### Screening crystals that contain cobalt for a chosen Debye temperature

Which of these 16 crystals that contain cobalt has a Debye temperature of 334 K? We accept anything within 9 K and check candidates one by one with PET-OMat-S calculations in UPET.

We start from what earlier calculations tell us about the mean nearest-neighbour distance of each candidate:

```
candidate    structure  mean nearest-neighbour distance (Å)
Na2CoSiO4         C2/m                                1.984
Fe5Co2            C2/m                                2.441
Fe4Co2NiPt        C2/m                                2.532
Mn2CoCuGeSn      P-6m2                                2.485
CoAuSn2             R3                                2.625
FeCo3Si2            Cm                                2.343
TaCoRhRu          Pmmm                                2.683
Al3Co4SiGe4      I-42m                                2.409
AlCoPt            P3m1                                2.513
Fe12CoNiPt2     I4/mmm                                2.494
ZrCo6Si2Ge4      P-6m2                                2.419
Co3IrSi4            Pm                                2.305
MnCoSb           I-4m2                                2.518
Al8CoNi3         Pm-3m                                2.445
Co2Ni6Si3Ge       P3m1                                2.334
Mn2Co3Pt3         Pmm2                                2.531
```

Among crystals that contain cobalt, earlier results show that a larger mean nearest-neighbour distance mostly comes with a lower Debye temperature. This guides which candidate we try next.

1. We start with Na2CoSiO4, and its Debye temperature comes out as 684 K.
2. The result exceeds the target. The next choice, Fe12CoNiPt2, has a larger mean nearest-neighbour distance of 2.494 Å and gives 356 K.
3. From the last two results, a straight line says we need a mean nearest-neighbour distance of roughly 2.528 Å. Among the remaining crystals, Mn2Co3Pt3 is nearest with 2.531 Å. Its result is 335 K.

So this crystal is the one we wanted, and we are done.